**Finding the strain along [001] under uniaxial stress that gives Ge2Bi2O7 (Fd-3m) a target density**

For Ge2Bi2O7 (Fd-3m), the strain along [001] under uniaxial stress is varied until the density reaches 8.463 g/cm³ within 0.008 g/cm³. All runs use r2SCAN in VASP. Calculations can be performed at -1.2, 0, +1.2 and +2.4 % only.

The first run, at -1.2 %, gives 8.563 g/cm³. The result is too high, and because stretching a crystal usually lowers its density, the search moves to 0 %. This run gives 8.523 g/cm³.

The direction was right, the step too small. Continuing to +1.2 % gives 8.482 g/cm³. The result moved toward the target but fell short, so the next run is at +2.4 %, further on. It gives 8.440 g/cm³. Between +1.2 % and +2.4 % the result passes the target of 8.463 g/cm³, but both values stay outside the tolerance and no further setting is available. The best result is 8.482 g/cm³, at +1.2 %. A straight line through the two results reaches the target at about +1.7 %.